This search goes through 10 crystals that contain chlorine to find a bulk modulus of 68.6 GPa, within 0.7 GPa. We calculate the bulk modulus with PET-OMat-S in UPET for one crystal at a time. The table below lists the formation energy of every candidate, taken from earlier calculations.

| candidate | structure | formation energy (eV/atom) |
|---|---|---|
| Cs3RbCl4 | Cmmm | -2.060 |
| CsRbAl2Cl6 | F-43m | -1.666 |
| Fe2NCl | P3m1 | -0.183 |
| CsSnIBrCl | Pmmm | -1.347 |
| KGeAsCl2 | P-6m2 | -0.844 |
| RbBa2PCl2 | P-6m2 | -1.769 |
| MgCdPCl | Pmm2 | -0.793 |
| Rb2TaCl6 | Fm-3m | -1.823 |
| NaAgCl2 | R-3m | -1.256 |
| Cs2SnPbCl6 | P4/mmm | -1.660 |

Among crystals that contain chlorine, a higher formation energy mostly goes with a higher bulk modulus, as earlier results show. The search uses this to choose its candidates. The search starts with CsSnIBrCl, whose bulk modulus comes out as 18.9 GPa. This is too low, so the next candidate has a higher formation energy: Fe2NCl, with -0.183 eV/atom. It gives 68.9 GPa. This crystal is therefore the one the search looks for.